The share of Sb replaced by Bi required for a prescribed maximum zone-centre vibration frequency in InSb (zinc blende)

I ask at which share of Sb replaced by Bi the maximum zone-centre vibration frequency of InSb (zinc blende) reaches 167.3 cm⁻¹, within 0.8 cm⁻¹, and answer this with PBEsol calculations in the unnamed code. Calculations were feasible at 0, 25, 50, 75 and 100 % and at no other setting.

I begin at 50 %, where I find 164.9 cm⁻¹.
Since the result is too low and one run does not indicate the direction, I add a run at 75 %, which gives 158.3 cm⁻¹.
As the last step moved away from the target, the next run is at 0 %, on the other side. The result is 173.1 cm⁻¹.
Following a straight line through the last two runs, the target should lie near 29 %. The nearest available setting, 25 %, gives 168.8 cm⁻¹.
Neither 25 % nor 50 % reaches 167.3 cm⁻¹ within the tolerance, although these neighbouring settings enclose it. I therefore report 25 %, whose result of 168.8 cm⁻¹ is the closest. From a linear interpolation between the two results, the target would be met at about 35 %.